Finding the share of As replaced by N that gives Al2Ga3InAs6 (P31m) a chosen lattice parameter a

The question is which share of As replaced by N brings the lattice parameter a of Al2Ga3InAs6 (P31m) to 5.95 Å, within 0.07 Å. Calculations with PET-MAD-S 1.6 in UPET 0.3.1 answer it. The set of possible settings is limited to 0, 33.3, 66.7, 83.3 and 100 %.

First setting: 33.3 %. Result: 6.49 Å. The result lies above the target. With one point, the trend is unknown. The next run, at 0 %, gives 7.02 Å. A straight line through the last two runs reaches the target near 67 %. The nearest available setting is 66.7 %. It gives 6.00 Å. This is within the tolerance. The search ends.